Dependence of the film height of SnTeSe (single layer) on biaxial strain in its plane

For SnTeSe (single layer), the biaxial strain in its plane is sought at which the film height equals 9.82 Å within 0.02 Å. All runs use rev-vdW-DF2 in VASP 6.6.1. Of all possible settings, only 0, +1, +2 and +3 % are covered by calculations.

A first calculation at +1 % returns 9.91 Å. Too high, and with only one point the trend is unknown. A run at +2 % gives 9.82 Å. The run at +2 % gives 9.82 Å, which meets the target. In total two runs were needed.